We ask at which strain along [110] under uniaxial stress the mean nearest-neighbour distance of GaBN2 (P-4m2) reaches 1.700 Å, within 0.001 Å, and answer this with calculations using SCAN+rVV10 in VASP. We restrict the runs to -1, 0, +1 and +2 %, and no intermediate settings are computed.

Starting at +2 %, we find 1.709 Å. The value so far is too high. Since stretching a crystal usually moves its atoms apart, the search moves to +1 %, which gives 1.706 Å. A straight line through the last two runs reaches the target at about -1.0 %. The nearest available setting is -1 %, and it gives 1.700 Å. This is within the tolerance of the target value, so the search ends.